Task: find which of 11 crystals of space group F-43m has a volume per atom of 35.1 Å³, within 0.8 Å³. The volume per atom is calculated for one candidate at a time with PBE in VASP 6.6.1.

Candidates and their known mean atomic mass:

```
candidate  mean atomic mass (u)
Ca4BeBi                   63.05
Al4Cd                     44.07
VMoS4                     45.86
ZrPdSe4                   85.59
Li4LuAl2                  36.67
ScTeI4                   113.36
Zr4PdGe                   90.66
RuB5                      25.85
BeSe                      43.99
KBaCeBiO6                 62.15
Be2SeO4                   23.00
```

For crystals of space group F-43m, the volume per atom is mostly larger where the mean atomic mass is higher, according to earlier results. The next candidate is chosen on this basis.

ZrPdSe4 comes first and gives 20.6 Å³.

This is too low, so the next candidate has a higher mean atomic mass: ScTeI4, with 113.36 u. It gives 35.1 Å³.

This crystal is the match, found after two runs.